The task is to find, among 12 films that contain chlorine, a crystal whose ionisation energy is 7.1 eV to within 0.1 eV. Each candidate is calculated separately using VASP with r2SCAN. The table below gives the band gap of each candidate, as known from earlier calculations.

| candidate | crystal structure | film | band gap (eV) |
|---|---|---|---|
| LiCl(110) | rock salt | 7.2 Å | 6.0 |
| Cs2TeCl6(111) | Fm-3m | 6.0 Å | 3.1 |
| CuCl(110) | zinc blende | 5.6 Å | 1.8 |
| K5Br2Cl3(100) | C2/m | 6.6 Å | 3.9 |
| CsClO3(11-20) | R3m | 12.7 Å | 5.8 |
| YTeCl(11-20) | P6_3mc | 6.4 Å | 1.9 |
| ZrBN2Cl(100) | I-4m2 | 7.8 Å | 2.7 |
| Cd2PCl(11-20) | P3m1 | 4.3 Å | 2.2 |
| MgCdAsCl(11-20) | P3m1 | 6.6 Å | 1.0 |
| CdCl2(001) | Pnnm | 5.8 Å | 3.1 |
| LaCl3(0001) | P6_3/m | 6.6 Å | 4.0 |
| KClO3(11-20) | R3m | 8.6 Å | 5.9 |

For films that contain chlorine, the ionisation energy is mostly higher where the band gap is larger, according to earlier results. This guided my choice.

The first calculation, for K5Br2Cl3(100), gives 5.5 eV.

The value is too low. So the next pick is KClO3(11-20), whose band gap is larger, at 5.9 eV. It gives 6.8 eV.

Since the result is too low, I moved to LiCl(110), whose band gap is larger at 6.0 eV. The result is 7.1 eV.

I therefore ended the search here, since this is the crystal I set out to find.